We want to find the biaxial strain in the (100) plane at which the density of Ba2HfTiO6 (Amm2) reaches 7.33 g/cm³, within 0.01 g/cm³. To answer this, we run PBEsol calculations in VASP. The settings open to us are limited to -1.5, -1, -0.5 and 0 %, so only these can be considered.

Our starting point is 0 %. There the result is 7.23 g/cm³.

We know that stretching a crystal usually lowers its density. With the current value too low, this points to -0.5 % as the next setting, and the run there gives 7.29 g/cm³.

A linear estimate from the last two runs points to about -0.83 %. The nearest setting we can use is -1 %, and it gives 7.34 g/cm³.

That lies close enough to the target of 7.33 g/cm³, and the search is complete after three runs.